For CaY2Te4 (P2/m), the share of Te replaced by Se is sought at which the mean nearest-neighbour distance equals 3.0783 Å, within 0.0100 Å. Calculations with PET-OMat-S, carried out in UPET, provide the answer. It should be understood that results can be obtained solely at 0, 25, 50, 75 and 100 %.

At 25 %, the starting point, the result is 2.9987 Å. The result lies below the target. To establish which way to move, a second run is made at 0 %, yielding 3.0812 Å. This value lies within the tolerance, so no further runs are needed. An interpolation between the runs places the exact value of 3.0783 Å at approximately 0.9 %.